# Matching a target longitudinal speed of sound within crystals with the zinc-blende structure

To find a crystal among 9 crystals with the zinc-blende structure with a longitudinal speed of sound of 2.9 km/s to within 0.2 km/s, sequential PBEsol calculations were carried out in the unnamed code. The mean nearest-neighbour distance of each candidate, known from earlier calculations, is listed below.

```
candidate,mean nearest-neighbour distance (Å)
GeC,1.9768
GaP,2.3550
GaBi,2.7425
TaC,2.0743
GaAs,2.4504
GaSb,2.6463
GaN,1.9477
AgBr,2.6577
SiC,1.8866
```

Previous results on crystals with the zinc-blende structure showed the mean nearest-neighbour distance and the longitudinal speed of sound mostly moving in opposite directions, those with a larger mean nearest-neighbour distance having a lower longitudinal speed of sound. This guided the search.

For GaP, calculated first, the longitudinal speed of sound came out as 6.1 km/s. As the result was too high, GaBi followed, with a larger mean nearest-neighbour distance of 2.7425 Å. It gave 3.1 km/s. This value fell within the tolerance, so the crystal was accepted and the search was concluded.